## Which of the films with (11-20) faces meets the electron affinity requirement

The goal is an electron affinity of 4.388 eV, within 0.060 eV, and the candidates are 11 films with (11-20) faces. Calculations with rev-vdW-DF2 in CP2K 2026.2 are done for one candidate at a time. From earlier calculations, the band gap is already known for each candidate. The values are as follows.

```
candidate,crystal structure,film,band gap (eV)
LaYO3(11-20),P3m1,7.6 Å,2.588
GeSnTeSe(11-20),R3m,8.5 Å,0.776
Al5B5Sb2N8(11-20),–,"7 Å, Sb at the surface",1.042
Pb2SeS(11-20),R-3m,8.6 Å,1.178
PdTeSe(11-20),P3m1,3.9 Å,0.271
AlGaAsN(11-20),P3m1,3.6 Å,2.149
ZnCdTe2(11-20),P3m1,8.8 Å,1.721
CdZnS2(11-20),P3m1,5.9 Å,2.101
AlBN2(11-20),–,"7 Å, N at the surface",2.420
Al5B5As2N8(11-20),–,"7 Å, As at the surface",1.384
CdHgS2(11-20),P3m1,6.2 Å,1.516
```

Among films with (11-20) faces, a larger band gap has mostly gone together with a smaller electron affinity in earlier results, and the search uses this to choose the next candidate. Starting with CdZnS2(11-20), the calculated electron affinity is 4.149 eV. This is too low, so the next candidate has a smaller band gap: ZnCdTe2(11-20), whose band gap is 1.721 eV. It gives 3.712 eV. With ZnCdTe2(11-20), the value moved away from the target despite the rule of thumb, so the band gap is not the whole story. The search carries on from here. Since the value is too low, the next choice is Pb2SeS(11-20), with a smaller band gap of 1.178 eV. The result is 3.475 eV. Against expectation, Pb2SeS(11-20) lies further from the target. The band gap alone does not decide the outcome, so the search goes on. Since the value is too low, the next choice is PdTeSe(11-20), with a smaller band gap of 0.271 eV. The result is 4.352 eV. With this result, the search for a crystal near 4.388 eV is complete.